The task is to find which of 10 crystals of two elements has a minimum direct gap of 1.04 eV, within 0.10 eV. Single-candidate runs with PBE+U in VASP are used. All structures had been relaxed with PBE before these calculations.

The following table gives the mean atomic mass, known beforehand, for every candidate.

\begin{tabular}{lr}
\hline
candidate & mean atomic mass (u) \\
\hline
FeF2 (rutile) & 31 \\
In2O3 (R-3c) & 56 \\
TiO2 (I4\_1/amd) & 27 \\
MnF2 (rutile) & 31 \\
NiO (P4\_2/mmc) & 37 \\
Ga2O3 (R-3c) & 37 \\
Al2O3 (R-3c) & 20 \\
NiF2 (rutile) & 32 \\
ZnS (P6\_3mc) & 49 \\
MnP4 (P-1) & 36 \\
\hline
\end{tabular}

Among crystals of two elements, a higher mean atomic mass mostly goes with a smaller minimum direct gap, according to earlier results. The choice of the next candidate follows this trend.

First, TiO2 is calculated, giving 2.80 eV.

Too high. Moving to a higher mean atomic mass, NiO (37 u) is calculated next and gives 1.80 eV.

Linear estimate from the last two points: target at a mean atomic mass of about 45 u. Closest remaining candidate: ZnS, at 49 u. Result: 2.36 eV.

With ZnS the result moved away from the target. The dependence on mean atomic mass is only approximate, and further candidates are tried. Since the result exceeds the target, the search turns to In2O3, whose mean atomic mass is higher, at 56 u. Its result is 1.04 eV.

This meets the target within the tolerance, and the search among the crystals ends here.